A target minimum optical phonon frequency among crystals that contain silver

Target: a minimum optical phonon frequency of 135 cm⁻¹, within 2 cm⁻¹, among 11 crystals that contain silver. Each candidate is calculated in turn using vdW-DF-C09 in SIESTA 5.4.2.

For each candidate, the bulk modulus from earlier calculations is as follows.

| candidate | structure | bulk modulus (GPa) |
|---|---|---|
| MgInAg2 | Heusler | 80 |
| CdAg2S2 | P-3m1 | 90 |
| Ag2PbS2 | P-3m1 | 73 |
| MgScAg2 | Heusler | 87 |
| MgCdAg2 | Heusler | 86 |
| In4CuAg | I422 | 70 |
| In3AgSb2Te2 | P-4m2 | 44 |
| AgIO4 | I-42m | 49 |
| LaMgAg2 | Heusler | 67 |
| MgAlAg2 | Heusler | 92 |
| InCu2Ag | F-43m | 132 |

For crystals that contain silver, earlier data link a higher bulk modulus to a higher minimum optical phonon frequency in most cases, and this steers the selection.

Candidate one is MgScAg2: 96 cm⁻¹. The last result is too low, so a crystal with a higher bulk modulus comes next: InCu2Ag, at 132 GPa. It gives 136 cm⁻¹. Close enough to 135 cm⁻¹, so this crystal is the one looked for.